At what biaxial strain in the (110) plane does the minimum direct gap of CaO (rock salt) reach 5.73 eV, to within 0.01 eV? We answer this with calculations using HSE06 in the unnamed plane-wave code. Only the settings -3.6, -2.4, -1.2 and 0 % are open to calculation, and no values in between can be tried.

Starting at -2.4 %, we find 5.60 eV. We are below the target, and one run cannot show the way. A second run, at -3.6 %, gives 5.52 eV. The last two points, joined by a straight line, reach the target at about -0.4 %. At 0 %, the nearest setting, the result is 5.73 eV. This meets the tolerance, and no further runs are needed.